Target Debye temperature in crystals that contain platinum

Which of 9 crystals that contain platinum has a Debye temperature of 457.65 K, within 4.00 K? The Debye temperature is calculated with PET-OMat-S in UPET, one candidate at a time.

The mean atomic mass of each candidate is already known and listed below.

```
candidate    structure  mean atomic mass (u)
Ti2NiPtSi2      Pmn2_1                 67.61
NiPtW2            Pmm2                155.36
AlCuPt            P3m1                 95.20
YNiPt4            Cmmm                154.65
Fe4Co2NiPt        Amm2                 74.38
AlAgPtRh          Pmmm                108.21
CoPt3       Cu3Au type                161.04
MnFePt6          Fm-3m                160.16
NiPt2IrSi4          Pm                 94.18
```

For crystals that contain platinum, earlier results indicate that the Debye temperature is mostly lower where the mean atomic mass is higher. The choice of candidates follows this trend.

We start with MnFePt6: 280.97 K.

That is too low, so a crystal with a lower mean atomic mass comes next: Fe4Co2NiPt, with a mean atomic mass of 74.38 u. It gives 317.77 K.

Below target, so the search moves to Ti2NiPtSi2, with a lower mean atomic mass (67.61 u), and obtains 458.51 K.

Ti2NiPtSi2 meets the target with 458.51 K, after three runs.